Our task is to find the pressure at which HfO2 (fluorite) has a volume per atom of 10.542 Å³, within 0.020 Å³. We shall do this by running SevenNet-l3i5 calculations in SevenNet 0.13.0. Only the following settings are available for the runs: 0, 3, 6 and 9 GPa.

The first run, at 0 GPa, gives 10.898 Å³. At the moment the value is too high. It helps to recall that pressure lowers the volume per atom. Following this, we choose 3 GPa, and the result is 10.772 Å³. The last two runs define a straight line, which crosses the target near 8.5 GPa. The closest setting on offer is 9 GPa. It gives 10.540 Å³. The result is close enough to the target value of 10.542 Å³, so no further runs are needed.